Calculations with PBEsol in VASP 6.6.1 were used to locate the pressure at which the lattice parameter a of Al3In2P4N (R3m) came to 3.8235 Å, within 0.0070 Å. Only the settings 0, 2, 4 and 6 GPa were available for the calculations.

We started at 0 GPa and obtained 3.8378 Å. The value obtained so far was too high. Since pressure usually shortens the lattice parameters, the search moved to 4 GPa, which gave 3.7742 Å.

Because the target lay between the results at 0 GPa and 4 GPa, the search continued at 2 GPa, which gave 3.8047 Å. Although the target of 3.8235 Å lay between the results for the neighbouring settings 0 GPa and 2 GPa, neither was within the tolerance, and the search therefore found no suitable setting. The best result was 3.8378 Å, for 0 GPa. Interpolating linearly between the two gave an estimate of about 0.9 GPa.